Among 11 crystals of two elements, I looked for one with a minimum optical phonon frequency of 326.9 cm⁻¹, within 10.0 cm⁻¹, calculating the minimum optical phonon frequency with BLYP in VASP for one candidate at a time.

The table below lists the volume per atom of each candidate, as known from earlier calculations.

```
candidate            volume per atom (Å³)
MgB2 (P6/mmm)                        9.74
SiC (Pmma)                          11.26
BP (wurtzite)                       12.12
GaP (wurtzite)                      21.98
Li2O (antifluorite)                  8.38
AlP (wurtzite)                      21.54
TaB2 (P6/mmm)                        9.54
AlN (wurtzite)                      10.83
SiGe (Pmma)                         23.21
AlSb (wurtzite)                     31.74
InP (wurtzite)                      28.02
```

In earlier results for crystals of two elements, the volumes per atom and minimum optical phonon frequencies mostly move in opposite directions, a larger volume per atom going with a lower minimum optical phonon frequency. I used this when choosing among the candidates.

1. Starting with TaB2, I obtained a minimum optical phonon frequency of 352.1 cm⁻¹.
2. As the value was too high, I moved to SiC, whose volume per atom of 11.26 Å³ is larger. It gave 213.8 cm⁻¹.
3. A straight line through the last two results puts the target at a volume per atom of about 9.85 Å³. Of the candidates left, MgB2 comes nearest, at 9.74 Å³, and it gave 311.1 cm⁻¹.

I regret that the search ended without finding a crystal that meets the requirement. By the rule that guided it and by the results obtained, the volume per atom of the wanted crystal should fall between 9.54 Å³ and 9.74 Å³. No untried candidate lies in that interval. Of all the crystals computed, MgB2 came closest, with 311.1 cm⁻¹.